For AlGa3O6 (Cm), which pressure gives a lattice parameter c of 5.759 Å within 0.004 Å? Calculations with SevenNet-l3i5 in SevenNet 0.13.0 answer this. The calculations cover 0, 3, 6, 9 and 12 GPa. No other settings are available.

First run, at 6 GPa: 5.779 Å. Current result: too high. From physics, pressure usually shortens the lattice parameters. So the search moves to 12 GPa. Result: 5.741 Å.

A linear estimate puts the target near 9.2 GPa. The run at 9 GPa, the nearest available, gives 5.758 Å. The result is close enough to 5.759 Å. The search ends here, after three runs.

All runs are listed below in the order they were made.

\begin{tabular}{lr}
\hline
pressure (GPa) & c (Å) \\
\hline
6 & 5.779 \\
12 & 5.741 \\
9 & 5.758 \\
\hline
\end{tabular}